# Searching crystals that contain lanthanum for a target bulk modulus

Which of 12 crystals that contain lanthanum has a bulk modulus of 162.2 GPa, within 4.0 GPa? The bulk modulus is calculated with PBE in CP2K, one candidate at a time.

The table below lists the volume per atom of each candidate, taken from earlier calculations.

| candidate | structure | volume per atom (Å³) |
|---|---|---|
| LaPdBiSb | P4/nmm | 27.409 |
| La2Si2O7 | Fd-3m | 11.711 |
| La3PbC | Pm-3m | 29.317 |
| LaPtBi | half-Heusler | 28.562 |
| LaPb3 | Cu3Au type | 31.115 |
| LaRu4As12 | Im-3 | 18.919 |
| LaScIn2O6 | P-6m2 | 15.308 |
| LaTaGe2O8 | I-4m2 | 13.038 |
| LaAs | rock salt | 29.863 |
| LaZn2 | cubic Laves | 21.692 |
| LaS | rock salt | 25.597 |
| La2O3 | P-3m1 | 16.848 |

Within crystals that contain lanthanum, the bulk modulus has mostly been lower where the volume per atom is larger, according to earlier results. This rule, limited to crystals that contain lanthanum, steers the choice of candidates.

First calculated is LaScIn2O6, and the result is 120.1 GPa. The value is too low. A smaller volume per atom should help, so La2Si2O7 (11.711 Å³) is next. Its result is 188.1 GPa. The last two points, on a straight line, reach the target at a volume per atom near 13.081 Å³. The nearest candidate still untried is LaTaGe2O8 (13.038 Å³), which gives 161.5 GPa. This crystal is the one that was looked for, so the search ends here.